Using PW91 in SIESTA, we went through 10 crystals of space group C2/m one candidate at a time, looking for one with a band gap of 2.578 eV, within 0.100 eV.

For guidance we list the known mean atomic mass of each candidate:

| candidate | mean atomic mass (u) |
|---|---|
| Cd2Au3 | 163 |
| ZrTiZn2O6 | 37 |
| Al2CuRh | 55 |
| In2Si2O7 | 36 |
| CuAu3Sn4 | 141 |
| AlInO3 | 38 |
| Li2ZrNiO4 | 28 |
| Si2Ge | 43 |
| Al2NiRh | 54 |
| Ta2Br | 147 |

Earlier results for crystals of space group C2/m show that those with a higher mean atomic mass mostly have a smaller band gap, and we use this to guide the choice among them. The search starts with Ta2Br, which gives 0.000 eV. The value lies below the target, so we move to In2Si2O7, whose lower mean atomic mass of 36 u should help. It gives 2.536 eV. This is within the tolerance of the target value, so this crystal is the one we were looking for, found after two runs.